The maximum zone-centre vibration frequency of CdTe (zinc blende) depends on the share of Cd replaced by Hg. Runs with PET-OMAD-S in UPET 0.3.1 are used to find where it comes to 142.3 cm⁻¹, within 0.9 cm⁻¹. Runs can only be done at 0, 25, 50, 75 and 100 %. Nothing in between is available.

We start at 50 % and obtain 146.2 cm⁻¹.

The value is above the target. To find the direction, a second run is made at 25 %, giving 147.5 cm⁻¹.

Moving in the opposite direction, to 100 %, gives 130.6 cm⁻¹.

The runs at 50 % and 100 % fall on either side of the target. A run at 75 %, between the two, yields 142.3 cm⁻¹.

This lies within the tolerance, and the search ends.